Which of 9 point defects in crystals that contain aluminium has a substitution energy of 0.73 eV, within 0.07 eV? The substitution energy is calculated for one candidate at a time with r2SCAN in GPAW. The table below lists the distance to the site's neighbours of each candidate, taken from earlier calculations.

```
candidate,crystal structure,defect,mean distance to neighbours (Å)
Al6As5P,Pm,"Zn-doped, cell of 24 atoms",2.4277
AlIn2Sb2As,P3m1,"Se-doped, cell of 24 atoms",2.7095
Al2SbAs,R3m,"Sn-doped, cell of 28 atoms",2.6118
TiAlCu2,Heusler,"Cd-doped, cell of 32 atoms",2.6703
Al2GaSb3,P3m1,"Sn-doped, cell of 24 atoms",2.6431
AlAs,zinc blende,"Mg-doped, cell of 32 atoms",2.5691
V2AlC,P6_3/mmc,"Zn-doped, cell of 32 atoms",2.8105
Al3Cu2,P-3m1,"Au-doped, cell of 30 atoms",2.7051
Al5Cu,P-3m1,"Au-doped, cell of 24 atoms",2.7479
```

Earlier results for point defects in crystals that contain aluminium show that those with a larger distance to the site's neighbours mostly have a lower substitution energy. This guides the choice of candidates.

The first candidate is Sn-doped Al2GaSb3, with a substitution energy of 1.01 eV.

Too high. Moving to a larger distance to the site's neighbours, the next choice is Cd-doped TiAlCu2 (2.6703 Å), which yields 0.93 eV.

A straight line through the last two results puts the target at a distance to the site's neighbours of about 2.7383 Å. Of the candidates left, Au-doped Al5Cu comes nearest (2.7479 Å), and it gives -0.36 eV.

The last two results, joined by a straight line, point to a distance to the site's neighbours of about 2.6823 Å. Taking Au-doped Al3Cu2 (2.7051 Å), the closest remaining, gives -0.23 eV.

Search outcome: the results so far and the rule guiding the search indicate that the wanted crystal should have a distance to the site's neighbours between 2.6703 Å and 2.7051 Å. None of the untried candidates falls in that range. The closest value found was that of Cd-doped TiAlCu2, at 0.93 eV, after four runs.